At which strain along [001] under uniaxial stress does the volume per atom of Si5Ge2C3 (Imm2) hit 13.784 Å³, within 0.010 Å³? We find out by running PBE calculations in VASP 6.6.1. For this study, runs are limited to 0, +1, +2 and +3 %, with nothing in between.

We start at +1 % and get 13.722 Å³.

So far the result is too low. We know that stretching a crystal usually gives it more volume, so that points to +2 % as the next setting. It gives 13.787 Å³. Close enough to the target of 13.784 Å³, so we are done after two runs.